The aim was to find the biaxial strain in the (001) plane at which the maximum zone-centre phonon frequency without LO shift of ZrAlB4 (Pmmm) reached 867.7 cm⁻¹, within 0.5 cm⁻¹. This was done with PET-MAD-S 1.6 calculations in UPET. The calculations were restricted to the settings -1, 0, +1 and +2 %, and no other values were accessible.

At 0 %, the first run gave 868.6 cm⁻¹. Too high a value had been obtained, and with only one run the direction was unclear. At +2 %, the second run gave 890.5 cm⁻¹. Reversing the direction of the last step, a run at −1 % gave 866.0 cm⁻¹. No setting met the tolerance. The neighbouring settings −1 % and 0 % bracketed the target of 867.7 cm⁻¹, and the nearer result came from 0 %, at 868.6 cm⁻¹. Linear interpolation between them placed the target at about −0.3 %.

For reference, the runs were gathered in the following table in chronological order.

| strain (%) | max. phonon at Γ, no LO shift (cm⁻¹) |
|---|---|
| 0 | 868.6 |
| 2 | 890.5 |
| −1 | 866.0 |